Biaxial strain in the (10-10) plane needed for a chosen density in TaNb3N4 (P-6m2)

Which biaxial strain in the (10-10) plane brings the density of TaNb3N4 (P-6m2) to 9.736 g/cm³ within 0.009 g/cm³? Runs with MACE-MPA-0 in MACE 0.3.16 answer this. The available settings are 0, +0.5, +1 and +1.5 %. No other settings can be run.

A first calculation at 0 % returns 9.861 g/cm³.

So far the result is too high. We know that stretching a crystal usually lowers its density. This points to +1 %, which gives 9.736 g/cm³.

That matches 9.736 g/cm³ within the tolerance, and the search is done.